# Determination of the pressure at which Re (hcp) attains a target Fermi velocity

The pressure at which the Fermi velocity of Re (hcp) reaches 5.44 ×10⁵ m/s, within 0.01 ×10⁵ m/s, was sought by calculations at the PBE level with Quantum ESPRESSO. Runs are available at 0, 2, 4, 6 and 8 GPa only.

The search was started at 0 GPa. The result was 5.37 ×10⁵ m/s.

A value below the target was obtained in the first run, which used a setting at one end of the range. The search is therefore continued on the one remaining side, with 2 GPa. The result is 5.40 ×10⁵ m/s.

A linear estimate from the two most recent runs gives about 4.7 GPa. Since 4 GPa is the nearest available setting, it was used. The result was 5.44 ×10⁵ m/s.

This lies within the tolerance, and the search is ended.